The task is to find the pressure that brings the density of InFeCo2 (Heusler) to 9.324 g/cm³, within 0.020 g/cm³. Each run uses PET-OMat-S in UPET 0.3.1. Only the settings 0, 3, 6 and 9 GPa are available for this search.

At 0 GPa, the first calculation gives 8.996 g/cm³.

So far the result is too low, and pressure raises the density. The next run therefore uses 6 GPa and yields 9.318 g/cm³. With this result inside the tolerance, the search concludes after two runs.